# Finding the share of O replaced by N that gives HfTiO4 (Cm) the maximum gap near the Fermi level we want

Our task is to find the share of O replaced by N at which HfTiO4 (Cm) has a maximum gap near the Fermi level of 2.99 eV, within 0.07 eV. We shall do this by running vdW-DF2 calculations in SIESTA. Before these calculations, the crystal structures were relaxed with a different method, PBE. Each calculation has to use one of the settings listed here: 0, 4.17, 6.25 and 12.5 %.

At 6.25 %, the first run comes out at 1.67 eV. Since the result is too low and one point tells us nothing about the direction, we add a run at 4.17 %. This gives 1.68 eV. Since the last step did not go far enough, we carry on in the same direction to 0 % and obtain 2.97 eV. That is close enough to the target of 2.99 eV, and we can stop.